## CaSiO3 (cubic perovskite): finding the strain along [001] under uniaxial stress that gives a target minimum direct gap

To find the strain along [001] under uniaxial stress at which CaSiO3 (cubic perovskite) has a minimum direct gap of 5.15 eV, within 0.01 eV, a series of LDA (VWN) calculations was run in FLEUR. Before these calculations, all structures were relaxed with HSE06. Runs can be performed at -4.5, -3, -1.5 and 0 %, and at no settings in between.

We start at -1.5 %, where the calculation yields 5.06 eV. The result falls short of the target, and one run is not enough to tell which way to go. At 0 %, the second run yields 4.98 eV. From the last two runs, a linear estimate puts the target at about -3.2 %. The closest setting available is -3 %, and there the result is 5.15 eV. That value is close enough to the target of 5.15 eV, and no further runs are needed.